**Search over biaxial strain in the (100) plane for the mean nearest-neighbour distance of Cd4Te3Se (Pmm2)**

The question was at which biaxial strain in the (100) plane the mean nearest-neighbour distance of Cd4Te3Se (Pmm2) reached 2.689 Å, within 0.002 Å. It was answered with PBEsol calculations in VASP. Runs were available for -4.5, -3, -1.5 and 0 %, and only for these.

The first run, at −3 %, gave 2.700 Å.

−4.5 % was run next and gave 2.688 Å. It lay on the side indicated by physics, since stretching a crystal usually moves its atoms apart and the value so far had been too high.

The result lay within the tolerance of the target, so no further runs were made.

By interpolating between the runs, the setting for exactly 2.689 Å was estimated at about −4.38 %.